At which pressure does the lattice parameter a of Ba (bcc) reach 4.3249 Å, within 0.0200 Å? We answer this with PBEsol calculations in VASP. Runs can be performed at 0, 1.5, 3, 4.5 and 6 GPa, but not at any intermediate setting.

At 1.5 GPa, the first result is 4.6711 Å. Because pressure usually shortens the lattice parameters, a value that is too high points toward 3 GPa. That run gives 4.5059 Å. Fitting a straight line to the last two runs gives about 4.6 GPa. Running at 4.5 GPa, the nearest setting, yields 4.3613 Å. Going further in the same direction, to 6 GPa, yields 4.2625 Å. The target of 4.3249 Å lies between the results for 4.5 GPa and 6 GPa, which are neighbouring settings, but neither is within the tolerance. The closest is 4.5 GPa, with 4.3613 Å. A straight line between the two results reaches the target at about 5.1 GPa.